Runs in Quantum ESPRESSO with AM05 are used to find the pressure at which the band gap of KZr2BiO6 (Pmm2) comes to 3.341 eV, to within 0.020 eV. Crystal structures were relaxed with PBE before these calculations. The choice is restricted to 0, 2.5, 5 and 10 GPa.

Starting at 0 GPa, the value comes out at 3.231 eV. Since the first run sat at the edge of the available settings and its value was too low, the remaining settings all lie on one side. Of these, 2.5 GPa is tried next and gives 3.310 eV. The step was in the right direction but fell short. A run at 5 GPa gives 3.393 eV. No setting meets the tolerance. The target of 3.341 eV lies between the results for 2.5 GPa and 5 GPa, which are neighbouring settings, but neither is close enough. The nearer is 2.5 GPa, at 3.310 eV. A straight line between the two results reaches 3.341 eV at about 3.4 GPa.